To find the strain along [001] under uniaxial stress that brings the band gap of Mg3Zn2O5 (C2/m) to 2.615 eV (within 0.010 eV), a series of PBEsol calculations was run in VASP 6.6.1. Only the following settings can be checked: -3, -1.5, 0, +1.5 and +3 %.

First, at +1.5 %: 2.415 eV.

That is too low, and one run does not show which way to go. A second run at -1.5 % gives 2.560 eV.

From the last two points, a linear estimate places the target at about -2.6 %. The run at -3 %, the closest setting, returns 2.617 eV.

Since this is within tolerance, the search ends after three runs.